Which of 10 crystals that contain thallium has a Fermi velocity of 6.55 ×10⁵ m/s, within 0.20 ×10⁵ m/s? The Fermi velocity is calculated with LDA in FLEUR MaX-R8.1, one candidate at a time. The crystal structures were relaxed beforehand with PBEsol. The mean atomic mass of every candidate is already known and is listed below.

```
candidate     structure  mean atomic mass (u)
CaTlBi     half-Heusler                   151
GaTlTe2          P4/mmm                   132
TlSbTe2          P4/mmm                   145
ScTlTe2          P4/mmm                   126
CaTl3        Cu3Au type                   163
CrTlTe2          P4/mmm                   128
Cr2Tl            I4/mmm                   103
TlFeCo2         Heusler                    95
GaTlTeSe           P4mm                   120
LiTl              Fd-3m                   106
```

For crystals that contain thallium, earlier results link a higher mean atomic mass to a higher Fermi velocity in most cases. Candidates are chosen with this in mind.

The search starts with LiTl, which gives 6.28 ×10⁵ m/s. This is too low, so the next candidate has a higher mean atomic mass: GaTlTeSe, with 120 u. It gives 6.47 ×10⁵ m/s. With this result inside the tolerance, the crystal is identified and the search is complete after two runs.